At which strain along [001] under uniaxial stress does TaNbCN (P4/mmm) reach a density of 11.027 g/cm³, within 0.020 g/cm³? I worked this out with SCAN calculations in VASP 6.6.1. The setup allows runs at 0, +1.5, +3 and +4.5 %, but not at any other setting.

First I tried 0 % and got 11.363 g/cm³. With the current value too high, and given that stretching a crystal usually lowers its density, the sensible next step was +3 %. It produced 11.145 g/cm³.

A straight line through the last two runs reaches the target at about +4.6 %. The nearest setting available is +4.5 %, which gave 11.032 g/cm³. With that, the target of 11.027 g/cm³ is met within the tolerance, and the search is done.